### Finding a crystal with a given maximum zone-centre phonon frequency without LO shift among crystals of four elements

The aim is to find a crystal among 12 crystals of four elements whose maximum zone-centre phonon frequency without LO shift is 341 cm⁻¹, accurate to 20 cm⁻¹. Candidates are run one at a time with MACE-MPA-0 in MACE. The mean nearest-neighbour distance of each candidate is already known from earlier calculations and is listed below.

```
candidate           mean nearest-neighbour distance (Å)
Hf4Cr2BN (P-3m1)                                 2.4290
Nb12AlAgPt2 (P2/m)                               2.6531
CdPbSeS (R3m)                                    2.8618
MgZnPI (Pmm2)                                    2.4947
SrZnRuO4 (I4mm)                                  1.9932
Cs2AuPI6 (P4/mmm)                                3.0873
Ba6TeCN2 (P-6m2)                                 2.8948
SrFePbBi (I4/mmm)                                3.0364
NiPdIr2Si4 (Pm)                                  2.3919
Nb2MoCN2 (P-6m2)                                 2.2079
Al2Ni2CuIr (P-4m2)                               2.4597
Fe3NiPdPt (Amm2)                                 2.6155
```

In earlier work on crystals of four elements, the maximum zone-centre phonon frequency without LO shift has generally been lower where the mean nearest-neighbour distance is larger, so we pick candidates with that in mind.

For SrZnRuO4, the first candidate, the calculated maximum zone-centre phonon frequency without LO shift is 710 cm⁻¹. This is above the target, so we move to a crystal with a larger mean nearest-neighbour distance, namely Nb12AlAgPt2 (2.6531 Å), which gives 252 cm⁻¹. The linear estimate from the last two results is a mean nearest-neighbour distance of about 2.5249 Å. The closest remaining candidate is MgZnPI, at 2.4947 Å, which gives 348 cm⁻¹. This is the crystal we were looking for, so the search ends here.